The aim is to find the biaxial strain in the (0001) plane at which the c-axis Drude plasma energy of WC (WC type) reaches 2.93 eV, to within 0.02 eV. Calculations with PBE in VASP are used for this. Only the following settings can be calculated: 0, +1, +2 and +3 %.

A first run at 0 % yields 3.10 eV. An extreme setting was tried first and gave too high a value. The remaining options all lie on one side, so +2 % comes next: 2.76 eV. By a linear estimate the target lies at about +1.0 %. The nearest setting is +1 %, and it returns 2.92 eV. This meets the target: 2.92 eV at +1 %, after three runs.